This page tracks a search: what biaxial strain in the (001) plane brings the mean nearest-neighbour distance of CrSb2 (Pnn2) to 2.678 Å, to within 0.002 Å? The calculations use PBE in VASP. We pick the answer from -1.5, -0.75, 0, +0.75 and +1.5 %, because those are the only settings we can run.

The first run, at -0.75 %, gives 2.688 Å.

The current value is too high. Physics tells us that stretching a crystal usually moves its atoms apart. On that basis we pick -1.5 % next and get 2.677 Å. The result falls within the tolerance, and we stop after two runs.